Among 12 crystals that contain gallium, we search for one with a minimum direct gap of 3.800 eV within 0.100 eV, calculating each candidate separately with HSE06 in VASP. Before these calculations, all structures were relaxed with a different method, PBE. The candidates, with their known mean atomic mass, are:

\begin{tabular}{lrr}
\hline
candidate & structure & mean atomic mass (u) \\
\hline
GaBAs2 & P-4m2 & 57.59 \\
GaIn2BiO6 & R3 & 60.43 \\
Ga7As2P5 & R3m & 56.63 \\
GaIn5As6 & Cm & 91.11 \\
ScAlGa2N4 & Pm & 33.43 \\
K3GaTe3 & P2\_1/c & 81.40 \\
GaIn5N6 & Cm & 60.66 \\
Ga2AsP & C2 & 61.34 \\
GaIn2As3 & P3m1 & 87.35 \\
ScGa2InO6 & Cm & 39.52 \\
Al2GaAs2P & Imm2 & 50.75 \\
Al2GaP3 & P3m1 & 36.10 \\
\hline
\end{tabular}

Here we rely on earlier results for crystals that contain gallium, in which a higher mean atomic mass mostly goes together with a smaller minimum direct gap.

To start, we take GaIn2As3, which gives 0.163 eV. To bring the value up, the next candidate has a lower mean atomic mass: ScAlGa2N4 (33.43 u). It returns 3.810 eV. With this crystal the search ends after two runs.